Here is how I found the share of Al replaced by In at which Al2GaAsP2 (Cm) has a Poisson's ratio of 0.273, to within 0.001. All runs were done with PBEsol in the unnamed code. The settings open to us are 0, 25, 50, 75 and 100 %, and no other values can be run.

I started at 75 % and got 0.276. It was too high, and without a second point I had no idea which way to go, so I ran 100 % as well, giving 0.280.

The last two runs, joined by a straight line, point to about 56 %. I ran the nearest setting available, 50 %, which came out at 0.273. Since this lies within the tolerance, the search was complete after three runs.